### Minimum optical phonon frequency among crystals that contain silicon

Which of 12 crystals that contain silicon has a minimum optical phonon frequency of 86.2 cm⁻¹, within 8.0 cm⁻¹? The minimum optical phonon frequency is calculated with r2SCAN in VASP 6.6.1, one candidate at a time.

Earlier calculations give the bulk modulus of each candidate, listed below.

| candidate | bulk modulus (GPa) |
|---|---|
| ZrPdSi (Pnma) | 171.74 |
| Si5Pb (P3m1) | 75.39 |
| ZrMoSi (Pnma) | 187.64 |
| SiGe (I-4m2) | 86.21 |
| CaSi2 (P4_132) | 68.58 |
| NbSi2 (I4/mmm) | 179.25 |
| WSi2 (I4/mmm) | 234.07 |
| SiSe2 (I-42d) | 24.73 |
| VNiSi (half-Heusler) | 190.81 |
| CrSi2 (P6_222) | 219.76 |
| TiSi (NiAs type) | 115.79 |
| Si3SnO8 (Pmmm) | 277.81 |

The search draws on a trend seen earlier for crystals that contain silicon: a higher bulk modulus mostly comes with a higher minimum optical phonon frequency.

Candidate 1, ZrPdSi, yields 105.2 cm⁻¹.

Too high. Next is TiSi, whose bulk modulus is lower at 115.79 GPa. Result: 177.3 cm⁻¹.

Against expectation, TiSi moves the result away from the target. The bulk modulus is therefore not the only factor, and further candidates follow. To bring the value down, SiSe2 is chosen for its lower bulk modulus of 24.73 GPa. It yields 71.5 cm⁻¹.

Too low. Next is CaSi2, whose bulk modulus is higher at 68.58 GPa. Result: 60.3 cm⁻¹.

The result for CaSi2 moved away from the target, against the rule of thumb, so the bulk modulus is not all that counts. The search continues. To bring the value up, SiGe is chosen for its higher bulk modulus of 86.21 GPa. It yields 91.0 cm⁻¹.

This value matches the target of 86.2 cm⁻¹ within the tolerance, so the search ends with this crystal.